**Finding the share of In replaced by Ga that gives InN (zinc blende) the required longitudinal speed of sound**

The question is at which share of In replaced by Ga the longitudinal speed of sound of InN (zinc blende) reaches 7.59 km/s, within 0.10 km/s. We answer it with r2SCAN calculations in the unnamed plane-wave code. Only the settings 0, 25, 50, 75 and 100 % can be used here, so any value in between has to be judged from these runs.

The first run, at 50 %, gives 6.37 km/s. Since the value is too low and one run says nothing about direction, we add a run at 75 %, which yields 6.88 km/s. We moved toward the target but did not reach it, so we continue to 100 %. The result is 7.53 km/s. That meets the target within the tolerance, which ends the search after three runs.